The target is a change in volume per atom of -3.0 % for Zn2CdHgS4 (P3m1), within 0.4 %. We calculate with PBE in VASP 6.6.1 to locate the pressure that gives it. Runs are available at 2, 4, 6 and 8 GPa and at no other setting.

The search begins at 4 GPa, which gives -5.9 %. Too low so far. Lacking a direction from a single run, we calculate at 6 GPa and obtain -8.2 %. Drawing a straight line through the last two results places the target near 1.5 GPa. We take 2 GPa, the nearest setting we can use, and obtain -3.2 %. The result lies within the tolerance, which ends the search after three runs.